For TeSe (P3_221), the biaxial strain in the (0001) plane is sought at which the mean nearest-neighbour distance equals 2.6944 Å to within 0.0008 Å. Each run uses LDA in CP2K 2026.2. Calculations are available only at -1.6, -0.8, 0, +0.8 and +1.6 %.

At 0 %, the first run yields 2.6907 Å. This is too low, and one run does not show in which direction to go, so a second run is made at +0.8 %. It gives 2.6866 Å. From a linear estimate through the last two points, the target lies at about -0.72 %. The run at the nearest available setting, -0.8 %, gives 2.6946 Å. The result lies within the tolerance, so the search stops here.